## Screening crystals of space group Immm for a target minimum direct gap

Out of 10 crystals of space group Immm, the goal is one with a minimum direct gap of 2.51 eV, within 0.20 eV. Candidates are calculated one after another with PBEsol in Quantum ESPRESSO 7.5. Previous calculations have already provided the formation energy of all candidates, as shown here:

```
candidate  formation energy (eV/atom)
TiSi2SnO8                     −2.5154
K5Br2Cl3                      −1.9445
Pb3Se2S                       −0.5431
Li2TiO3                       −2.7173
K3Na2Cl5                      −1.9210
Mg3Zn2Se5                     −0.9026
Sc6GaN7                       −1.8054
Ca2MgSe3                      −1.7596
Mg5Se4S                       −1.3007
ScGa2N3                       −0.7817
```

Among crystals of space group Immm, a higher formation energy has mostly gone together with a smaller minimum direct gap in earlier results, and we can use that to pick candidates.

For Sc6GaN7, the first one tried, the minimum direct gap is 0.41 eV.

To bring the value up, the next candidate needs a lower formation energy. That is Li2TiO3, with −2.7173 eV/atom, which gives 2.42 eV.

So this crystal is the one, found after two runs.